### Finding the share of Sn replaced by Ge that gives SiSnC2 (R3m) a target lattice parameter c

This entry searches for the share of Sn replaced by Ge at which SiSnC2 (R3m) has a lattice parameter c of 15.8003 Å, within 0.0400 Å. All runs use PBEsol in GPAW. Runs are available only at 0, 25, 50, 75 and 100 %.

The first run is at 75 %. It gives 15.7184 Å.

This is below the target. To find the direction, a second run is made at 50 %. It gives 15.9359 Å.

Neither 50 % nor 75 % gives a result within the tolerance, though 15.8003 Å lies between the two. The best available is 75 %, which gives 15.7184 Å. Interpolating linearly gives about 66 % for the target.